Here the question is which of 11 crystals that contain aluminium reaches a Young's modulus of 249.06 GPa within 7.00 GPa, answered by calculating one candidate at a time with PET-OMat-S in UPET.

For reference, the table below lists the mean nearest-neighbour distance of all candidates, taken from earlier calculations.

| candidate | structure | mean nearest-neighbour distance (Å) |
|---|---|---|
| YAlN2 | P4/mmm | 2.29 |
| Y6AlGaC2 | P4/mmm | 2.63 |
| HfTi3Al2C2 | P3m1 | 2.33 |
| AlNiCu | Pmmm | 2.41 |
| Sc2Al2Sn | P4/mbm | 2.74 |
| TiAlCoIr | P4mm | 2.57 |
| Al2FeCo3 | P-3m1 | 2.45 |
| LaCeAl2Sn2 | P-6m2 | 2.88 |
| Al6CuIrMo | I4mm | 2.54 |
| Li4Al2Ga2Te5Se3 | P1 | 2.54 |
| Ta6AlNi | Pm-3 | 2.63 |

Among crystals that contain aluminium, a larger mean nearest-neighbour distance has mostly gone with a lower Young's modulus in earlier results, and the choice of candidates follows this trend.

The first candidate is Li4Al2Ga2Te5Se3, with a calculated Young's modulus of 38.81 GPa.

Since the value falls short, a candidate with a smaller mean nearest-neighbour distance comes next. That is YAlN2 (2.29 Å), which gives 322.06 GPa.

Joining the last two results by a straight line gives an estimated mean nearest-neighbour distance of about 2.35 Å, and HfTi3Al2C2, with 2.33 Å, is the closest candidate left. Its result is 244.65 GPa.

This crystal is therefore the one sought, and the search ends here.